## Finding the biaxial strain in the (010) plane for a set in-plane stress in WMo3Se8 (Pmm2)

This entry finds the biaxial strain in the (010) plane at which the in-plane stress of WMo3Se8 (Pmm2) reaches −2.5 GPa, within 0.2 GPa. Calculations with GFN1-xTB in tblite supply each value. Only the settings -1.5, -0.75, +0.75 and +1.5 % are available for this search.

At +1.5 %, the first calculation gives 2.3 GPa.

The value so far is too high. Since more stretching needs more tensile stress, the search moves to −0.75 %, which gives −1.3 GPa.

The last two runs, joined by a straight line, point to about −1.50 %. The search takes −1.5 %, the nearest available, and obtains −2.6 GPa.

With this result inside the tolerance, the search concludes after three runs.